This search goes through 11 crystals that contain tellurium looking for a formation energy of -0.43 eV/atom within 0.02 eV/atom. The formation energy of each candidate comes from a separate PBEsol calculation in Quantum ESPRESSO 7.5. The table below lists the mean atomic mass of each candidate, which is already known.

| candidate | structure | mean atomic mass (u) |
|---|---|---|
| CdPbTe2 | Fd-3m | 143.70 |
| Na3CaYTe4 | P-43m | 78.71 |
| Zn3PbTe4 | P-43m | 114.22 |
| InSbTe2Se | C2 | 114.15 |
| Cd2TeS | P-4m2 | 96.12 |
| Zn4Te3S | Cm | 84.55 |
| Sn4PbTe5 | I4/mmm | 132.00 |
| SbTe | NiAs type | 124.68 |
| Te5Se3 | Pm-3m | 109.36 |
| Pb5Te3Se2 | R-3m | 157.67 |
| Na2Cd3Te4 | P-43m | 99.29 |

Among crystals that contain tellurium, a higher mean atomic mass has mostly gone with a higher formation energy in earlier results, and the search uses this to choose candidates.

To begin, we calculate InSbTe2Se and obtain -0.13 eV/atom. Above target. Going to a lower mean atomic mass, we calculate Zn4Te3S (84.55 u) and get -0.45 eV/atom. That matches -0.43 eV/atom within the tolerance, so this crystal is the one, found after two runs.